### Screening films with (110) faces that contain selenium for a chosen electron affinity

Which of 12 films with (110) faces that contain selenium has an electron affinity of 4.0 eV, within 0.1 eV? To answer this, we calculate the electron affinity of one candidate after another with HSE06@PBE in GPAW. Before these calculations, the structures were relaxed with a different method, PBEsol. For each candidate, the band gap has already been calculated. The table gives these values.

<table>
<tr><th>candidate</th><th>crystal structure</th><th>film</th><th>band gap (eV)</th></tr>
<tr><td>Cd3Te2Se(110)</td><td>–</td><td>14 Å, Se at the surface</td><td>1.69</td></tr>
<tr><td>Hg5Se2S3(110)</td><td>–</td><td>10 Å, Se at the surface</td><td>1.19</td></tr>
<tr><td>Sn3TeSe3S2(110)</td><td>–</td><td>8 Å, Te at the surface</td><td>0.95</td></tr>
<tr><td>MgPbSe2(110)</td><td>–</td><td>9 Å, Mg at the surface</td><td>1.75</td></tr>
<tr><td>Zn5Se3S2(110)</td><td>–</td><td>10 Å, S at the surface</td><td>2.83</td></tr>
<tr><td>Zn3TeSe2(110)</td><td>–</td><td>12 Å, Te at the surface</td><td>2.27</td></tr>
<tr><td>CdSe(110)</td><td>zinc blende</td><td>4.3 Å</td><td>2.69</td></tr>
<tr><td>Pb3TeSeS(110)</td><td>I4mm</td><td>9.3 Å</td><td>1.11</td></tr>
<tr><td>MgCdSe2(110)</td><td>Pmn2_1</td><td>7.6 Å</td><td>1.87</td></tr>
<tr><td>Cd2TeSe(110)</td><td>–</td><td>9 Å, Se at the surface</td><td>1.84</td></tr>
<tr><td>Be3Te2Se(110)</td><td>–</td><td>12 Å, Se at the surface</td><td>2.36</td></tr>
<tr><td>Sn2SeS3(110)</td><td>Imm2</td><td>15.7 Å</td><td>1.34</td></tr>
</table>

Earlier results for films with (110) faces that contain selenium show that those with a larger band gap mostly have a smaller electron affinity. This guides the choice of the next candidate.

The first candidate is Zn3TeSe2(110). Its electron affinity comes out as 3.3 eV. Too low a value calls for a smaller band gap. The next candidate is MgPbSe2(110), at 1.75 eV, and it yields 3.4 eV. As the result is too low, we proceed to Hg5Se2S3(110), whose band gap of 1.19 eV is smaller. The calculation gives 4.6 eV. A straight line through the last two results puts the target at a band gap of about 1.47 eV. Of the remaining candidates, Sn2SeS3(110) comes nearest (1.34 eV), and it gives 5.1 eV. The result for Sn2SeS3(110) has moved away from the target, contrary to the rule of thumb. Evidently the band gap is not all that determines the outcome. The search continues. Since the value is too high, the next candidate should have a larger band gap. We choose Cd3Te2Se(110) (1.69 eV), which gives 4.1 eV. The value is within the tolerance of the target, and this crystal is the one sought.